At which pressure does Rh (fcc) have a volume per atom of 12.93 Å³, within 0.02 Å³? To find out, we run LDA calculations in VASP 6.6.1 at several settings. Here the available settings are 0, 4, 8 and 12 GPa, and results exist for no others.

A first calculation at 12 GPa yields 12.78 Å³. As the value we have is too low, we use the fact that pressure lowers the volume per atom to decide where to go next. This points to 4 GPa, for which the calculation gives 13.07 Å³. On a straight line through the last two points, the target lies at about 7.9 GPa. The closest setting we can use is 8 GPa, and there the result is 12.92 Å³. Since this lies within the tolerance of the target value, we stop here, having made three runs in total.

Each run mentioned above appears once in the table that follows, in the order it was done.

\begin{tabular}{lr}
\hline
pressure (GPa) & volume per atom (Å³) \\
\hline
12 & 12.78 \\
4 & 13.07 \\
8 & 12.92 \\
\hline
\end{tabular}